Our aim is a crystal with a transverse speed of sound of 7.00 km/s, within 0.20 km/s, among 10 crystals with the wurtzite structure. We calculate candidates one after the other with GFN1-xTB in tblite.

The following table collects the mean nearest-neighbour distance of the candidates from earlier calculations.

| candidate | mean nearest-neighbour distance (Å) |
|---|---|
| GeC | 2.00 |
| CuI | 2.68 |
| CuCl | 2.38 |
| BN | 1.56 |
| AlP | 2.41 |
| BeSe | 2.23 |
| InP | 2.59 |
| CuBr | 2.52 |
| AlAs | 2.41 |
| SiGe | 2.47 |

The search relies on earlier results for crystals with the wurtzite structure, in which a larger mean nearest-neighbour distance mostly comes with a lower transverse speed of sound. The first candidate is BeSe, and its transverse speed of sound comes out at 4.02 km/s. The result is too low, so we move to a crystal with a smaller mean nearest-neighbour distance: GeC, with 2.00 Å. It gives 4.39 km/s. The last value lies below the target, so the next candidate needs a smaller mean nearest-neighbour distance. We choose BN (1.56 Å), which gives 10.18 km/s. After three runs, the search stops here. The results point to a mean nearest-neighbour distance between 1.56 Å and 2.00 Å for the wanted crystal, yet no untried candidate lies in that interval. The nearest value comes from GeC, with 4.39 km/s.